At which biaxial strain in the (010) plane does the density of Ni2PdIrSi4 (Pm) reach 8.38 g/cm³, within 0.01 g/cm³? This section answers the question with PBEsol calculations in VASP 6.6.1. Calculations are available only at -2, -1, 0, +1 and +2 %.

The first run, at −2 %, gives 8.44 g/cm³. So far the value is too high. It is known that stretching a crystal usually lowers its density. The next run accordingly used 0 % and obtained 8.32 g/cm³.

A straight line through the previous two results crosses the target at about −1.0 %. Taking the nearest available setting, −1 %, yields 8.37 g/cm³. The result is close enough to 8.38 g/cm³ to lie within the tolerance, so the search stops here.